The question is which of 15 crystals of three elements has a volume per atom of 10.68 Å³, within 0.70 Å³. The volume per atom is calculated for one candidate at a time, with PBE+D3(BJ) in VASP 6.6.1.

The mean atomic mass of all candidates is already available. It is listed below.

```
candidate  structure  mean atomic mass (u)
GaCuO2          P3m1                    41
CdSbSe3         C2/m                    94
GaIn5Se6          Cm                    93
NbVO4          P-6m2                    35
GaIn3S4           Cm                    68
ScAuO2          P4mm                    68
ReMoTe4        P-6m2                   132
VAsBr           P3m1                    69
BNO2            Pmm2                    14
SnSeS             Cc                    77
ZrHfS6            Pm                    58
AlB2N3         P-3m1                    15
HfSeS           P2/m                    97
NiBrCl           R3m                    58
GaInSb2          R3m                   107
```

For crystals of three elements, earlier results link mean atomic mass and volume per atom. When the mean atomic mass is higher, the volume per atom is mostly larger as well. This guides the search. The search begins with VAsBr, which gives 19.38 Å³. This result is too high. A crystal with a lower mean atomic mass is tried next. That is NbVO4, with a mean atomic mass of 35 u. It gives 11.35 Å³. The value meets the target of 10.68 Å³. The search ends with this crystal.